At which share of Zn replaced by Cd does the band gap of ZnTe (wurtzite) reach 1.85 eV, within 0.04 eV? This was determined with evGW0@r2SCAN calculations in VASP 6.6.1. All crystal structures were relaxed beforehand with r2SCAN. Runs are restricted to 0, 16.7, 66.7 and 83.3 %.

A value of 2.68 eV is obtained in the first run, at 0 %. Here the opening run sat at a limit of the range and came out too high. The search therefore turns to the remaining side, where 66.7 % gives 2.02 eV.

A straight line through the last two runs reaches the target at about 84 %. The nearest available setting is 83.3 %, which gives 1.86 eV. This lies within the tolerance, so the search ends here.

Listed in the following table, in the order in which they were carried out, are all runs described above.

```
share replaced (%)  band gap (eV)
0                            2.68
66.7                         2.02
83.3                         1.86
```